# Search among crystals that contain germanium for a target formation energy

The aim is to find, among 14 crystals that contain germanium, one with a formation energy of −0.675 eV/atom, within 0.080 eV/atom. Candidates are calculated one after the other with PBE+U in VASP. Each candidate has a volume per atom from earlier calculations. These are listed below.

```
candidate     structure  volume per atom (Å³)
ScVGe2O7           Cmme                 10.88
Gd2LuRu4Ge4        Immm                 18.27
Eu5Dy5Ge6          Amm2                 28.16
KCrGe3O8            P-1                 14.38
MnAlGeO4           Pnma                 11.81
EuRh9Ge4         I4/mcm                 16.18
Ni5Ag2Ge4O14        P-1                 13.04
NaVGe2O6           C2/c                 12.21
Gd2Tl15Ge2         R-3m                 32.80
Ba2NiGe2O7     P2_12_12                 16.73
Li2Gd2SiGe         Pmmn                 20.52
EuCoGe2            Immm                 19.49
FeAgGe2O6          C222                 17.10
Gd2AlGe3           Pnma                 21.82
```

Previous results on crystals that contain germanium indicate that the formation energy is mostly higher when the volume per atom is larger. This trend directs the search.

1. For Gd2Tl15Ge2, the first candidate, the formation energy is 0.097 eV/atom.
2. Too high. A crystal with a smaller volume per atom is chosen, Eu5Dy5Ge6 (28.16 Å³), and gives −0.638 eV/atom.

The search ends with this crystal.